The question addressed here is the pressure needed for the lattice parameter c of ZnIn2SnO6 (P-6m2) to reach 12.007 Å within 0.010 Å. It is answered by PBE calculations run in the unnamed plane-wave code. Calculations are available only at 0, 1.5, 3 and 4.5 GPa.

The first run, at 4.5 GPa, gives 11.877 Å. It is known that pressure usually shortens the lattice parameters. Given a result that is too low, the search continued with 3 GPa, which gave 11.938 Å. A straight line through the last two runs reaches the target at about 1.3 GPa. The nearest available setting is 1.5 GPa, which gives 12.005 Å. The result is close enough to 12.007 Å to lie within the tolerance, so the search stops here.

The table below lists all runs described above in the order in which they were carried out.

| pressure (GPa) | c (Å) |
|---|---|
| 4.5 | 11.877 |
| 3 | 11.938 |
| 1.5 | 12.005 |